This section determines the number of layers at which the electron affinity of WS2 (P6_3/mmc) reaches 3.70 eV, within 0.02 eV, using HSE06@PBE calculations in GPAW. All structures had been relaxed with PBE+D3(BJ) prior to the calculations reported here. Calculations are available only at the settings 1, 2, 3 and 4 layers.

The first run, at 2 layers, gives 3.59 eV. As the value falls short of the target and the direction of change is not yet known, a further run at 4 layers is made. It yields 3.74 eV. As 2 layers and 4 layers give results on either side of the target, the next setting is 3 layers. It yields 3.69 eV. This is within the tolerance, and the search ends after three runs.